## Search among sheets that contain platinum for a crystal with a given ionisation energy

The aim is to find, among 15 sheets that contain platinum, a crystal whose ionisation energy is within 0.06 eV of 6.30 eV. Each candidate is calculated in turn with PBE+D3(BJ) in GPAW.

The table lists the mean nearest-neighbour distance of each candidate from previous calculations.

<table>
<tr><th>candidate</th><th>form</th><th>mean nearest-neighbour distance (Å)</th></tr>
<tr><td>Pt3Se4S2</td><td>single layer</td><td>2.46</td></tr>
<tr><td>PtSnS4</td><td>3 layers</td><td>2.43</td></tr>
<tr><td>Pt3SnS8</td><td>2 layers</td><td>2.41</td></tr>
<tr><td>Pt2SnS6</td><td>single layer</td><td>2.42</td></tr>
<tr><td>PdPtS4</td><td>single layer</td><td>2.39</td></tr>
<tr><td>PtSn2Se4S2</td><td>single layer</td><td>2.54</td></tr>
<tr><td>Pt2Se3S</td><td>single layer</td><td>2.46</td></tr>
<tr><td>VPt2Se6</td><td>2 layers</td><td>2.48</td></tr>
<tr><td>PtS2</td><td>parallel, S over a deeper S</td><td>2.39</td></tr>
<tr><td>HfPtS4</td><td>2 layers</td><td>2.43</td></tr>
<tr><td>PtTe2</td><td>parallel, Te over Te</td><td>2.69</td></tr>
<tr><td>HfPt2S6</td><td>2 layers</td><td>2.42</td></tr>
<tr><td>Zr2PtSnS8</td><td>single layer</td><td>2.47</td></tr>
<tr><td>Pt2SnSe6</td><td>single layer</td><td>2.54</td></tr>
<tr><td>PtSeS</td><td>single layer</td><td>2.44</td></tr>
</table>

Since earlier results for sheets that contain platinum show that a larger mean nearest-neighbour distance mostly goes with a lower ionisation energy, the choice follows this trend.

We start with Pt2Se3S, whose ionisation energy comes out as 4.76 eV. Too low. The next candidate has a smaller mean nearest-neighbour distance: PdPtS4, at 2.39 Å, gives 6.32 eV. This crystal matches the target of 6.30 eV within tolerance and is the one sought, found after two runs.